Calculations with PET-MAD-S 1.6+D3(BJ) in UPET are used to find the biaxial strain in the (001) plane that brings the density of ZnO (rock salt) to 7.043 g/cm³, within 0.006 g/cm³. Calculations are available only at the following settings: -1, -0.5, 0, +0.5 and +1 %.

The first run, at 0 %, gives 7.063 g/cm³. It is known that stretching a crystal usually lowers its density. As the value is too high, the search moves to +1 % and obtains 6.998 g/cm³. A straight line through the two latest runs gives about +0.31 %. Rounded to the nearest setting, +0.5 %, the run yields 7.031 g/cm³. The target of 7.043 g/cm³ falls between the results for 0 % and +0.5 %, which are neighbours among the available settings. Neither result is within the tolerance, so the search ends without a match. The nearest value, 7.031 g/cm³, comes from +0.5 %, and linear interpolation places the target at about +0.31 %.

The table lists each of these runs in sequence.

| strain (%) | density (g/cm³) |
|---|---|
| 0 | 7.063 |
| 1 | 6.998 |
| 0.5 | 7.031 |